## Screening of crystals that contain molybdenum for a target effective hole mass

The task is to find which of 14 crystals that contain molybdenum has an effective hole mass of 1.091 mₑ, within 0.020 mₑ. The effective hole mass is calculated for one candidate at a time with r2SCAN+D3(BJ) in VASP.

Values of minimum direct gap for each candidate, from earlier calculations, are listed below.

```
candidate,structure,minimum direct gap (eV)
Mo4Te3SeS4,Pm,1.166
WMoS4,Pmmn,1.675
WMo3Se2S6,Imm2,1.187
TaReMo2S8,Pmm2,1.560
W2MoSe2S4,Cm,1.519
WMo2Se3S3,Cm,1.531
Mo4Te2SeS5,Cm,1.082
Mo4Se7S,P3m1,1.005
VReMo2S8,Imm2,1.197
WMo3S8,Imm2,1.659
Mo3TeSeS4,Cm,1.511
MoTeSe,P6_3mc,1.315
W2Mo3Se7S3,Cm,1.623
W3MoS8,Imm2,1.712
```

In earlier results for crystals that contain molybdenum, minimum direct gap and effective hole mass mostly change in opposite directions. Candidates are chosen accordingly.

1. MoTeSe is calculated first and gives 1.061 mₑ.
2. Below target. Next is VReMo2S8, with a smaller minimum direct gap (1.197 eV). Result: 0.833 mₑ.
3. For VReMo2S8, the value shifted in the wrong direction. The minimum direct gap therefore does not determine the result alone, and further candidates are needed. Since the value is below the target, Mo4Se7S is chosen next for its smaller minimum direct gap of 1.005 eV. It yields 1.102 mₑ.

With this result the target of 1.091 mₑ is met. This is the crystal sought.